The question was at which biaxial strain in the (001) plane the volume per atom of Si2N2O (Cmc2_1) reaches 11.475 Å³, within 0.050 Å³. It was answered by calculations with PBEsol in VASP 6.6.1. The settings at which runs are possible are limited to -2.4, -1.2, 0, +1.2 and +2.4 %.

The search was started at 0 %, where 12.000 Å³ was obtained.

The run so far gave a value that is too high, and stretching a crystal usually gives it more volume. This points towards −2.4 %, which was run next and gave 11.478 Å³.

The tolerance is met by this value, so the search was concluded.